Which of 8 point defects in crystals that contain niobium has a defect formation energy of 7.11 eV, within 0.20 eV? We calculate the defect formation energy with LDA in VASP, one candidate at a time. The table below lists the maximum shift of a host atom for each candidate, taken from earlier calculations.

```
candidate,crystal structure,defect,max. shift of a host atom (Å)
NbAlRu2,P4/mmm,"Ru vacancy, cell of 31 atoms",0.097
NbW2C2N,P3m1,"W vacancy (next to 3 C and 3 N), cell of 23 atoms",0.145
HfNbN2,P-3m1,"N vacancy (next to 6 Hf), cell of 31 atoms",0.019
ZrNbCN,R3m,"Zr-on-Nb antisite, cell of 28 atoms",0.034
Mg2NbAlO6,R3,"O vacancy (site 2 of 2), cell of 39 atoms",0.077
Nb3Ga3N8,P-6,"Ga vacancy, cell of 27 atoms",0.569
TiNbO4,P-42_1m,"O vacancy (next to 1 Nb and 2 Ti), cell of 23 atoms",0.250
TaNbRu6,P4/mmm,"Ru-on-Ta antisite, cell of 32 atoms",0.062
```

For point defects in crystals that contain niobium, a larger maximum shift of a host atom mostly goes with a higher defect formation energy, according to earlier results. This helps us decide which candidate to try.

We start with the Ru-on-Ta antisite in TaNbRu6. Its defect formation energy is 1.18 eV.

Since we are below the target, we move to a larger maximum shift of a host atom and try the Ga vacancy in Nb3Ga3N8, with a maximum shift of a host atom of 0.569 Å. This gives 7.06 eV.

We are within the tolerance now, so the search stops here with this crystal after two runs.